**Which of the crystals that contain silicon has the minimum direct gap we want**

To find, among 11 crystals that contain silicon, the one with a minimum direct gap of 0.8 eV, within 0.2 eV, I calculated the candidates one by one using r2SCAN in GPAW. The following table gives the volume per atom of all the candidates, as found in earlier calculations.

| candidate | structure | volume per atom (Å³) |
|---|---|---|
| SiGeN2O | Cc | 12.867 |
| Hf2SiGeO8 | Cmm2 | 10.515 |
| SiGe4Sn | P2_1 | 24.048 |
| SiGe | Ama2 | 21.458 |
| SiGe3 | R3m | 22.168 |
| SiGe11 | P3m1 | 22.625 |
| SiO2 | Ama2 | 15.130 |
| Ca6SiSnO2 | P4/mmm | 21.671 |
| SiO2 | Fd-3m | 17.170 |
| HfSi3O8 | C2/m | 8.947 |
| TiPtSi | half-Heusler | 16.872 |

For crystals that contain silicon, earlier results show the volume per atom and minimum direct gap mostly move in opposite directions: where the volume per atom is larger, the minimum direct gap is mostly smaller. That guided the choice.

For SiGe4Sn, the first one I calculated, the result was 0.3 eV. The value fell short, so I went on to SiGe11, whose volume per atom of 22.625 Å³ is smaller. It came out at 0.5 eV. The last two results, joined by a straight line, point to a volume per atom of about 20.491 Å³. Among the remaining crystals SiGe is closest, with 21.458 Å³, and it gave 0.7 eV. That makes this crystal the one being looked for, and the search stops here.